Which of 11 crystals that contain nitrogen has a band gap of 2.09 eV, within 0.07 eV? The band gap is calculated for one candidate at a time, with mBJ in VASP 6.6.1. The crystal structures were relaxed beforehand with another method, PBE. The table below gives the mean atomic mass of each candidate, which is already known.

| candidate | structure | mean atomic mass (u) |
|---|---|---|
| Ge2SiN4 | Cc | 33 |
| KLiTiN2 | P-4m2 | 24 |
| ZnSnN2 | R3m | 53 |
| Al2GaIn2N5 | Cm | 42 |
| Sc2AlInN4 | Pmmm | 36 |
| Y2Sc3In2N7 | Imm2 | 46 |
| Sc2Al2InN5 | C2/m | 33 |
| Al3Ga3In2N8 | Pm | 39 |
| Si2GeN4 | Pm | 26 |
| ZrHfSi2Ge2N8 | Pm | 42 |
| SrZnNF | P4/nmm | 47 |

For crystals that contain nitrogen, earlier results link the mean atomic mass and the band gap. A higher mean atomic mass mostly means a smaller band gap. The choice of candidates follows this rule.

We start with Y2Sc3In2N7, which gives 1.86 eV. The value falls short of the target. Al2GaIn2N5, whose mean atomic mass is lower at 42 u, is calculated next. It gives 2.04 eV. This is the crystal we were looking for. No more candidates are needed.